# Tuning the lattice parameter c of IrRu6 (P-3m1) by pressure

To find the pressure giving IrRu6 (P-3m1) a lattice parameter c of 30.1027 Å (tolerance 0.0080 Å), a series of SevenNet-l3i5 calculations was run in SevenNet 0.13.0. Settings other than 0, 1.5, 3 and 6 GPa cannot be run.

The search starts at 0 GPa, with a result of 30.2567 Å. The current result is too high. Since pressure usually shortens the lattice parameters, the next run uses 3 GPa, on the side this indicates. It gives 30.1771 Å.

A straight line through the last two points meets the target at about 5.8 GPa, so the next run is at 6 GPa, the nearest available setting. It gives 30.1015 Å. The deviation from the target is within the tolerance, which ends the search.